Among 12 crystals that contain carbon, we look for one that reaches a minimum direct gap of 1.387 eV, within 0.100 eV, calculating each candidate with LDA in SIESTA. PBEsol provides the relaxed crystal structures that these calculations start from. We start from the mean atomic mass of each candidate, which the table gives:

| candidate | structure | mean atomic mass (u) |
|---|---|---|
| AlInC3N6 | R3c | 23.81 |
| TiSiC2 | R3m | 24.99 |
| Al4C3 | R-3m | 20.57 |
| Cs4CuRhC4 | P-3m1 | 74.61 |
| SiGe5C6 | P31m | 38.61 |
| TiCO4 | P6_3mc | 20.65 |
| Si3SnC4 | P3m1 | 31.38 |
| Si5Ge2C3 | C2 | 32.17 |
| Si5CN8 | I-4 | 18.89 |
| GeC | wurtzite | 42.32 |
| HfC | zinc blende | 95.25 |
| SiC4 | R-3m | 15.23 |

The choice follows a trend from earlier results for crystals that contain carbon: those with a higher mean atomic mass mostly have a smaller minimum direct gap. Starting with Si5Ge2C3, we find a minimum direct gap of 0.519 eV. The value falls short, so the search moves to a lower mean atomic mass. SiC4, at 15.23 u, returns 2.869 eV. A linear estimate from the last two results points to a mean atomic mass near 25.91 u. The closest remaining candidate is TiSiC2 (24.99 u), which yields 1.319 eV. So the search ends here, with the crystal it looks for.